We want to find the pressure at which Ta2NbC3 (P-3m1) has a density of 12.20 g/cm³, within 0.01 g/cm³. The runs are done with PBE in VASP. Keep in mind that calculations are available only at 0, 1.5, 3 and 6 GPa, so the answer has to be one of these settings.

Starting at 1.5 GPa, we find 12.14 g/cm³.

So far the result is too low. Recall that pressure raises the density. Following that, we try 3 GPa next and obtain 12.20 g/cm³.

This is within the tolerance, so the search stops here.